**Screening of crystals that contain selenium by volume per atom**

Target for this search: a volume per atom of 23.995 Å³, within 0.300 Å³, among 9 crystals that contain selenium. The candidates are calculated one by one with PET-OMat-S in UPET.

As a guide, the mean atomic mass of each candidate is tabulated below.

| candidate | structure | mean atomic mass (u) |
|---|---|---|
| MgZn5Se2S4 | P3m1 | 53.12 |
| InTlCu2Se2S2 | P-4 | 83.54 |
| Hg4SeS3 | Pm | 122.19 |
| Cd5HgTeSe5 | P3m1 | 107.09 |
| Lu2CdSe4 | spinel | 111.18 |
| Mg2CdSe3 | P-3m1 | 66.32 |
| NaSc2AgTe2Se2 | P4/mmm | 79.24 |
| BeCu2GeSe4 | I-4 | 65.58 |
| MgSnSeS | Pmm2 | 63.51 |

Among crystals that contain selenium, a higher mean atomic mass has in earlier results mostly gone with a larger volume per atom, and the selection is made accordingly.

1. For Lu2CdSe4, the first candidate, the calculation gave 28.172 Å³.
2. The result exceeds the target. The next candidate is therefore NaSc2AgTe2Se2, whose mean atomic mass is lower at 79.24 u. Its result was 24.230 Å³.

This identifies the crystal in question, and no further candidates were examined.